This search looks among 11 crystals that contain sulfur for one whose band gap is 2.4 eV within 0.1 eV, calculating candidates one by one with HSE06@PBE in GPAW. The calculations start from structures that had already been relaxed with r2SCAN+D3(BJ).

Each candidate's mean atomic mass, already known, appears in the table below.

```
candidate          mean atomic mass (u)
Mo2SeS3 (P2_1/m)                  61.18
Ga3InTe2SeS (Cm)                  86.28
NbS2Cl2 (C2/m)                    45.59
Hf2Se3S (Pm)                     104.33
Ga4Tl4Se7S (P3m1)                105.08
Sb4Te2SeS3 (Pm)                   91.74
Ga3Te2S (C2/m)                    82.74
NbS2Br2 (P-1)                     63.37
Sn2SeS3 (P-1)                     68.76
Bi2S3 (R-3m)                     102.83
MoSeS (C2/m)                      68.99
```

Among crystals that contain sulfur, a higher mean atomic mass has mostly gone with a smaller band gap in earlier results, which helped direct the search.

Starting with Ga4Tl4Se7S, the calculated band gap is 0.3 eV. With the result too low, the search moves to NbS2Cl2, whose mean atomic mass of 45.59 u is lower, and obtains 2.3 eV. The search thus ends with this crystal as the one that was sought.